For Cd2TeS (P3m1), I need the biaxial strain in the (0001) plane that brings the band gap to 0.62 eV, within 0.01 eV. The runs use r2SCAN+D3(BJ) in VASP 6.6.1. I relaxed all crystal structures with PBEsol before these calculations. I have no settings other than 0, +1.5, +3 and +4.5 % to work with.

I begin with 0 % and get 0.53 eV.

Since the first run sat at an extreme setting and gave too low a value, only one direction is left to search. The next run used +1.5 %. It gave 0.58 eV.

A straight line through the last two runs reaches the target at about +2.7 %. The nearest setting available is +3 %, which gives 0.62 eV.

That meets the target of 0.62 eV, and I end the search.